We searched 11 crystals that contain lead for one with a minimum direct gap of 1.248 eV, to within 0.090 eV. Candidates were calculated one after the other with PBEsol in FLEUR. All structures were taken from an earlier relaxation with r2SCAN. Before the search, the mean atomic mass of each candidate was already available. It is listed below.

```
candidate                   mean atomic mass (u)
TiSnPb2O6 (Fm-3m)                             68
CsPbCl3 (cubic perovskite)                    89
Pb7SeS6 (C2/m)                               123
Ge4PbTe2Se3 (R3m)                             99
Pb5Te2Se3 (R-3m)                             153
Cs4SnPb3Br12 (Im-3m)                         112
HfTiPb2O6 (I4mm)                              74
CsPbIF2 (P4/mmm)                             101
PbZrO3 (cubic perovskite)                     69
BaHf2PbO6 (P4/mmm)                            80
TlPbI3 (cubic perovskite)                    158
```

Among crystals that contain lead, a higher mean atomic mass mostly goes with a smaller minimum direct gap, according to earlier results. This guides which candidate to try next. We started with PbZrO3, which gives 2.355 eV. Since the result is too high, we moved to a higher mean atomic mass and calculated CsPbIF2 (101 u), obtaining 2.041 eV. Too high a value calls for a higher mean atomic mass. The next candidate is Pb7SeS6, at 123 u, and it gives 0.321 eV. Fitting a straight line to the last two results gives a mean atomic mass of about 111 u for the target. The next candidate is Cs4SnPb3Br12 (112 u), the nearest one remaining, which gives 1.216 eV. With this result, the crystal is identified after four runs.